# Search among crystals that contain tin for a set volume per atom

There are 13 crystals that contain tin. We need one with a volume per atom of 20.37 Å³ within 0.70 Å³. Each candidate is run separately with revPBE in SIESTA. The table lists the known mean atomic mass of each candidate.

```
candidate	mean atomic mass (u)
CuPdSn8 (C222)	112.0
CuAu2Pd3Sn6 (P-3m1)	124.1
Al2Ga2SnO8 (C2/m)	33.9
SnPbTeS (R3m)	121.4
La5Sn3 (P6_3/mcm)	131.3
MgSnN2 (P3m1)	42.8
CuSnF6 (R-3)	37.0
Ni2AuSn (Heusler)	108.3
MgSnAs2 (P3m1)	73.2
SiSn (wurtzite)	73.4
FeSnF4 (Cmmm)	41.8
Sn3N4 (P6_3/m)	58.9
HfSiSnO6 (P2)	46.8
```

The choice follows a trend seen in earlier results. For crystals that contain tin, those with a higher mean atomic mass mostly have a larger volume per atom. First candidate: SnPbTeS. Its volume per atom is 31.44 Å³. Too high, so we look for a lower mean atomic mass. MgSnAs2 has 73.2 u. It gives 29.99 Å³. The result is above target. We move to a lower mean atomic mass and pick Al2Ga2SnO8 (33.9 u). Result: 11.65 Å³. The last two results, on a straight line, point to a mean atomic mass of about 52.6 u. HfSiSnO6 (46.8 u) is nearest and gives 20.65 Å³. That matches the target of 20.37 Å³. This is the crystal sought.